# Biaxial strain in the (0001) plane and the density of Al2PN (P3m1)

This part of the data set records a search for the biaxial strain in the (0001) plane that brings the density of Al2PN (P3m1) to 2.89 g/cm³, to within 0.01 g/cm³, using calculations with optB88-vdW in CP2K 2026.2. The settings available for runs are -4.5, -3, -1.5 and 0 %, and each run uses exactly one of them.

Starting at 0 %, the value obtained is 2.69 g/cm³. The result up to here was too low. Given that stretching a crystal usually lowers its density, the appropriate next setting was −3 %, and it gave 2.82 g/cm³. A linear estimate from the last two runs places the target near −4.6 %, so the next run is made at the nearest available setting, −4.5 %. It yields 2.89 g/cm³. That result lies close enough to the target of 2.89 g/cm³, and no further runs were needed.